Our task is to find the strain along [001] under uniaxial stress at which TaNbO5 (Pmm2) has a minimum direct gap of 4.525 eV, within 0.010 eV. Calculations with HSE06@PBE, run in GPAW, will answer it. The crystal structures used here had been relaxed beforehand with PBE. We can carry out runs at -3, -2, -1 and 0 % and at no other settings.

We begin at 0 % and obtain 4.569 eV. Starting at an end of the range gave a value that was too high. That leaves a single direction to search in, and the next choice is −2 %. It yields 4.395 eV. With the target between the values at −2 % and 0 %, the next setting is −1 %. There we find 4.520 eV. This meets the tolerance, and no further runs are needed. An exact value of 4.525 eV would lie, by interpolation, at about −0.90 %.

The table below lists all runs described above, in the order in which they were carried out.

```
strain (%)  minimum direct gap (eV)
0                             4.569
−2                            4.395
−1                            4.520
```